Among 11 crystals of space group P-6m2, we look for one whose Young's modulus comes to 395 GPa, allowing 20 GPa either way. We calculate the Young's modulus with PBEsol in the unnamed code, one crystal at a time.

The following table gives one value per candidate: its volume per atom, as found in earlier calculations.

```
candidate   volume per atom (Å³)
V2W3N5                     9.424
CoCu2Ag                   12.624
InAg6Sn                   17.956
Mn2CoIrGe2                12.841
Ir3Ru3W2                  14.050
W2P3                      15.374
Zr2TaNbN4                 11.039
ScAlBi2O6                 13.646
Sr2NiCuAs2                21.316
AlWC2                     11.445
Na2LiCuS2                 17.427
```

Let us use what is already known about crystals of space group P-6m2. For these crystals, earlier results show that a larger volume per atom mostly comes with a lower Young's modulus, and this helps us decide which candidate to try.

The first candidate is V2W3N5. Its Young's modulus comes out as 589 GPa. The result is above the target. Moving to a larger volume per atom leads to Mn2CoIrGe2, whose volume per atom is 12.841 Å³. The calculation gives 134 GPa. From a straight line through the two most recent results, we aim for a volume per atom of about 10.881 Å³. The nearest candidate left is Zr2TaNbN4, at 11.039 Å³, and the calculation gives 437 GPa. A linear estimate from the last two results suggests a volume per atom of about 11.289 Å³. Among the crystals still left, AlWC2 is nearest, at 11.445 Å³. Its result is 267 GPa. The search has now run its course without finding the crystal it was looking for. Based on the results and the rule we followed, the volume per atom of that crystal should lie between 11.039 Å³ and 11.445 Å³. The remaining candidates all lie outside this range. For reference, the closest result was that of Zr2TaNbN4, at 437 GPa.